Which of the crystals of space group P6_3/mmc has the desired refractive index

The target is a refractive index of 3.322, with a tolerance of 0.080, and the candidates are 11 crystals of space group P6_3/mmc. Their refractive index is calculated one by one with PBE in VASP 6.6.1. Earlier calculations give the band gap for each candidate, as shown in the following table.

| candidate | band gap (eV) |
|---|---|
| Li3Sb | 0.485 |
| YCuO2 | 2.644 |
| LiAlO2 | 3.916 |
| CaS | 2.773 |
| LiBeBi | 0.800 |
| LiGaC | 1.092 |
| AlInO3 | 2.138 |
| Cs3IO | 1.518 |
| LiBeSb | 0.949 |
| BaO | 2.268 |
| LiBeAs | 1.327 |

The choice was guided by a trend seen in earlier results for crystals of space group P6_3/mmc, namely that a larger band gap mostly comes with a lower refractive index.

The first candidate is LiAlO2, and its refractive index comes out as 1.740. The value falls short of the target, and the search therefore moves to a smaller band gap. For BaO, with a band gap of 2.268 eV, the result is 1.909. As this is below the target, the next candidate is LiBeBi, whose band gap of 0.800 eV is smaller. Its calculation yields 4.196. A straight line through the last two results puts the target at a band gap of about 1.361 eV. Of the remaining candidates, LiBeAs comes nearest, with 1.327 eV, and it gives 3.324. This crystal therefore meets the target of 3.322, and no further candidates need to be examined.